Among 14 crystals that contain barium, we seek one with a mean nearest-neighbour distance of 2.883 Å within 0.040 Å. The mean nearest-neighbour distance is calculated for one candidate at a time with WC in SIESTA. The mean atomic mass of each candidate, already known, is listed below.

| candidate | structure | mean atomic mass (u) |
|---|---|---|
| BaPb2 | CdI2 type | 183.9 |
| BaZr2PbO6 | P4/mmm | 62.3 |
| Ba2ScGaO4F2 | I4/mmm | 49.1 |
| Ba2SnPbO6 | Fm-3m | 69.7 |
| Ba2NbBiO6 | P4/mmm | 67.3 |
| BaC2 | R-3m | 53.8 |
| BaCuSF | P4/nmm | 63.0 |
| BaC2 | C2/c | 53.8 |
| BaSrTiSnO6 | F-43m | 48.8 |
| Ba3AgN | P6_3/mmc | 106.8 |
| Ba2PdO3 | Immm | 71.5 |
| BaAg2O2 | I4_1/amd | 77.0 |
| BaAgAs | P6_3/mmc | 106.7 |
| Ba2ZrTiO6 | Amm2 | 51.0 |

As earlier results for crystals that contain barium show, candidates whose mean atomic mass is higher usually have a mean nearest-neighbour distance that is larger as well. The search is steered by this trend.

For the first candidate, Ba2SnPbO6, the calculation yields 2.267 Å. The result being too low, the search proceeds to Ba3AgN, whose mean atomic mass of 106.8 u is higher. It returns 2.865 Å. Accordingly, this is the crystal in question, and the search ends here.